Which of the 12 crystals of space group P3m1 has a mean nearest-neighbour distance of 2.2611 Å, within 0.0200 Å? To answer this, candidates were calculated one after another with OFR2 in VASP. The mean atomic mass of every candidate is known in advance and is given in the following table.

| candidate | mean atomic mass (u) |
|---|---|
| MgZn2O3 | 33.84 |
| VMo7C4 | 64.22 |
| ScAgS2 | 54.24 |
| CoNiPtSi6 | 53.47 |
| CoNiPdSi6 | 43.62 |
| Zn6SeS5 | 52.63 |
| Cd6SeS5 | 76.14 |
| GaInAs2 | 83.60 |
| ZrNb2VN4 | 48.00 |
| ZrHfNb2N4 | 63.94 |
| PdTeSe | 104.33 |
| AlAgS2 | 49.74 |

Among crystals of space group P3m1, earlier results show that a higher mean atomic mass generally goes with a larger mean nearest-neighbour distance. This trend guided the choice of candidates.

For the first candidate, ScAgS2, the calculation gave 2.4947 Å.

Since the value was too high, MgZn2O3 was calculated next, its mean atomic mass of 33.84 u being lower. The result was 1.9694 Å.

Linear estimation from the two most recent results points to a mean atomic mass of about 45.17 u. Among the remaining crystals, CoNiPdSi6, with 43.62 u, is closest and gave 2.3081 Å.

On the basis of the results obtained so far and the rule that guided the search, the sought crystal should have a mean atomic mass between 33.84 u and 43.62 u. None of the untried candidates falls within this range. The closest value found was that of CoNiPdSi6, at 2.3081 Å.